## A search among crystals of space group P3m1 that contain carbon for a given density

To find a crystal among 8 crystals of space group P3m1 that contain carbon whose density equals 5.070 g/cm³ within 0.200 g/cm³, we calculated the density candidate by candidate using PBE in VASP.

Each candidate's mean atomic mass was known beforehand and is given in the table below.

```
candidate    mean atomic mass (u)
TaMoCN                      75.73
ZrNb3Si2C6                  41.51
ZrWC                        95.69
Ti2Mo2CN3                   42.71
Zr3Mo3CN5                   53.63
Ta5Cr3Al2C6                 74.17
TaV2CN2                     53.81
Ge4PbC3                     66.72
```

Earlier results for crystals of space group P3m1 that contain carbon show that those with a higher mean atomic mass mostly also have a higher density, and this trend guided the choice among the candidates.

1. We began with ZrWC, for which the calculation yields 10.955 g/cm³.
2. As the value lies above the target, the search continued with Ti2Mo2CN3, which has a lower mean atomic mass of 42.71 u and gives 7.008 g/cm³.
3. This is above the target, so we turned to a crystal with a lower mean atomic mass, namely ZrNb3Si2C6 (41.51 u), which gives 5.160 g/cm³.

This crystal is therefore the one sought, and the search ended after three runs.